Goal: find the biaxial strain in the (0001) plane at which the maximum zone-centre phonon frequency without LO shift of WSe2 (P6_3/mmc) reaches 307.86 cm⁻¹, within 0.50 cm⁻¹. Calculated with PBE+D3(BJ) in VASP 6.6.1. We can compute at -2, -1, 0, +1 and +2 % and at no other settings.

First run at 0 %: 305.48 cm⁻¹.

Too low. Probe at −1 % to find the direction. It gives 307.99 cm⁻¹.

Close enough to 307.86 cm⁻¹. Search done after two runs.